This search looks among 13 crystals that contain lanthanum for one whose formation energy is -2.6880 eV/atom within 0.1000 eV/atom, calculating candidates one by one with MACE-MPA-0 in MACE.

For each candidate, the mean nearest-neighbour distance has already been calculated, and these values are collected in the following table.

\begin{tabular}{lr}
\hline
candidate & mean nearest-neighbour distance (Å) \\
\hline
SrLaSi4 (P2/c) & 2.6192 \\
LaO2 (I4/mmm) & 2.1636 \\
CaLa2TiO6 (P2\_1/c) & 2.1018 \\
LaTaPb2O6 (C2/m) & 2.1563 \\
La2FeSnS6 (Fm-3m) & 2.5324 \\
LaInPdO4 (I4mm) & 2.1747 \\
La2SnPbSe6 (I4/m) & 2.7779 \\
La3Sb5O12 (I-43m) & 2.0664 \\
La2Hg3Pt3 (Amm2) & 2.9166 \\
LaLuAl2O6 (P4/mmm) & 2.0104 \\
La2AlCu (P4/mmm) & 3.1986 \\
LaYTi2O6 (P-3m1) & 2.0526 \\
LaZrNO2 (Pmma) & 2.1546 \\
\hline
\end{tabular}

For crystals that contain lanthanum, earlier results indicate that the formation energy is mostly higher where the mean nearest-neighbour distance is larger, and the search made use of this.

For the first candidate, La2Hg3Pt3, the calculation gives -0.6283 eV/atom. With the result too high, the search moves to LaInPdO4, whose mean nearest-neighbour distance of 2.1747 Å is smaller, and obtains -1.8946 eV/atom. The result is above the target, so LaLuAl2O6, with a smaller mean nearest-neighbour distance of 2.0104 Å, is calculated next and gives -3.3734 eV/atom. The straight line through the last two points reaches the target at a mean nearest-neighbour distance near 2.0866 Å, and CaLa2TiO6, whose mean nearest-neighbour distance of 2.1018 Å is closest among those left, yields -3.4599 eV/atom. With CaLa2TiO6, the result moves away from the target despite the rule of thumb, so the mean nearest-neighbour distance is not the only factor. The search goes on. To raise the result, we choose a crystal with a larger mean nearest-neighbour distance, LaO2 at 2.1636 Å, which gives -2.6335 eV/atom. After five runs, LaO2 gives -2.6335 eV/atom, which meets the target of -2.6880 eV/atom.